## Finding a target mean nearest-neighbour distance among crystals of space group Pm

Search among 12 crystals of space group Pm for a mean nearest-neighbour distance of 1.867 Å, tolerance 0.030 Å. Each candidate run separately with vdW-DF-C09 in SIESTA.

Mean atomic mass is already known for every candidate. Listed below.

```
candidate    mean atomic mass (u)
MgZn2CdO4                      41
Si3Ge3N8                       30
Co2NiPd3Si3                    64
NiPd3Ir2Si3                    94
InAg7AuPb                     127
Si2Ge3SnN8                     36
AlB5Sb6                        68
ScNbP2Br2                      60
Ge5SnN8                        42
BaSrTi2O6                      42
PdIrGe                        124
TaNb2PO10                      40
```

Among crystals of space group Pm, earlier results link a higher mean atomic mass to a larger mean nearest-neighbour distance in most cases. The choice follows this.

Began with NiPd3Ir2Si3, which gives 2.379 Å. Over target, so lower mean atomic mass next. Candidate Ge5SnN8, mean atomic mass 42 u. Result: 1.875 Å. That matches the target of 1.867 Å. This is the crystal we looked for.